**Screening crystals of space group Pm by maximum zone-centre phonon frequency without LO shift**

This section searches 14 crystals of space group Pm for a maximum zone-centre phonon frequency without LO shift of 276 cm⁻¹ within 30 cm⁻¹. Each candidate is calculated in turn with SevenNet-l3i5 in SevenNet.

For each candidate, the volume per atom is already known from earlier calculations:

```
candidate,volume per atom (Å³)
ZnCd3Sn2O8,12.85
HfSi5N8,11.67
NbSi2Ge4Pb,21.73
Hf4V2C3N3,11.07
ZrHfSn2O8,12.18
Ta2NbAs2P,18.31
Ta2W3C2N3,10.67
TiNi2IrSi4,12.93
Mg3CdNi2Te6,30.00
Cd4Fe2Te3Se3,30.23
WSiC2,11.66
PtIrSiGe,15.76
Hf2Nb2Si3Ge,16.59
PdPtIr2Si4,14.96
```

Among crystals of space group Pm, a larger volume per atom mostly goes with a lower maximum zone-centre phonon frequency without LO shift, according to earlier results. The search uses this to pick the next candidate. Our first calculation, for NbSi2Ge4Pb, gives a maximum zone-centre phonon frequency without LO shift of 354 cm⁻¹. This is too high, so we turn to a crystal with a larger volume per atom: Mg3CdNi2Te6, with 30.00 Å³, which gives 269 cm⁻¹. We reach the target with Mg3CdNi2Te6, at 269 cm⁻¹, after two runs.